Finding the biaxial strain in the (001) plane that gives GaIn3TeSe3 (Pm) the wanted volume per atom

Calculations with r2SCAN+D3(BJ) in GPAW were used to determine the biaxial strain in the (001) plane for which GaIn3TeSe3 (Pm) reaches a volume per atom of 29.28 Å³, within 0.04 Å³. The available runs are restricted to -2.25, -1.5, -0.75 and 0 %, and intermediate settings were not computed.

We started at 0 %, which gives 29.53 Å³. The value so far is too high, and since stretching a crystal usually gives it more volume, the next run moved to -1.5 %, which gave 28.98 Å³. A linear estimate from the last two runs points to about -0.68 %. We used -0.75 %, as near to this as possible, and found 29.26 Å³. The target, 29.28 Å³, is thus reached within the tolerance after three runs, and the search ends.